This part records a search among 8 crystals of space group Cmc2_1 for a band gap of 0.648 eV, within 0.010 eV. Each candidate was calculated on its own with r2SCAN+rVV10 in VASP.

Here are the candidates with their formation energy, as found in earlier calculations:

```
candidate  formation energy (eV/atom)
Na2Se2S                        −0.789
Sn4Te3S                        −0.320
Na2Se3                         −0.786
SnTe                           −0.264
GeSn3Se4                       −0.405
ScInTe3                        −0.916
SiTe                           −0.017
Na2S3                          −0.883
```

For crystals of space group Cmc2_1, the earlier data suggest a pattern: the formation energy and the band gap mostly move in opposite directions. So when I needed a smaller band gap, I looked at candidates with a higher formation energy.

The search began with Na2Se2S, which gave a band gap of 0.992 eV.

Since the result was too high, the next candidate needed a higher formation energy. I chose GeSn3Se4, with −0.405 eV/atom, and got 0.964 eV.

The value lies above the target, so I went on to SiTe, whose formation energy is higher (−0.017 eV/atom). It gave 0.649 eV.

This crystal is the one I was looking for, so the search ends here.